Among 11 crystals of space group P4/mmm that contain iridium, a crystal with a Fermi velocity of 3.332 ×10⁵ m/s, within 0.200 ×10⁵ m/s, was sought. Candidates were calculated one after another with LDA in SIESTA. The mean nearest-neighbour distance of each candidate was known from earlier calculations and is listed in the table below.

```
candidate  mean nearest-neighbour distance (Å)
CuIr                                     2.593
Al2CoIr                                  2.476
IrW                                      2.736
NbIr                                     2.766
AlCuIr2                                  2.550
TaCo2Ir                                  2.589
NbRhIr2                                  2.718
TaCuIr2                                  2.656
TiAlIr2                                  2.636
TaAlIr2                                  2.616
Al2CuIr                                  2.545
```

In earlier results for crystals of space group P4/mmm that contain iridium, those with a larger mean nearest-neighbour distance had mostly shown a higher Fermi velocity. The candidates were selected on this basis. TiAlIr2 was calculated first and gave 5.101 ×10⁵ m/s. The value lay above the target. AlCuIr2, with a smaller mean nearest-neighbour distance of 2.550 Å, was calculated next and gave 3.148 ×10⁵ m/s. This was the crystal that had been looked for, and the search ended.